Screening crystals that contain carbon by density

Goal: a density of 6.15 g/cm³, to within 0.10 g/cm³. The candidates are 9 crystals that contain carbon. LDA calculations in CP2K 2026.2 are run for one at a time.

The mean atomic mass of each candidate is already known:

| candidate | structure | mean atomic mass (u) |
|---|---|---|
| Ti3AlC2 | P6_3/mmc | 32 |
| Sc2BC2 | I4/mmm | 25 |
| Y6GaPbC2 | P4/mmm | 83 |
| Si3C2 | R-3m | 22 |
| GaCI | P-3m1 | 70 |
| Ti6AlSiC4 | P-6m2 | 33 |
| Ge2CO6 | C2 | 28 |
| Si4GeC3 | P3m1 | 28 |
| ScB2C2 | P4/mbm | 18 |

We can use a trend here. Earlier results for crystals that contain carbon show that the density is mostly higher where the mean atomic mass is higher. This points to the next candidate. First up: ScB2C2, with a density of 3.49 g/cm³. The value is below the target. Next is GaCI, with a higher mean atomic mass of 70 u. It gives 6.11 g/cm³. It meets the tolerance. This crystal is the answer, found after two runs.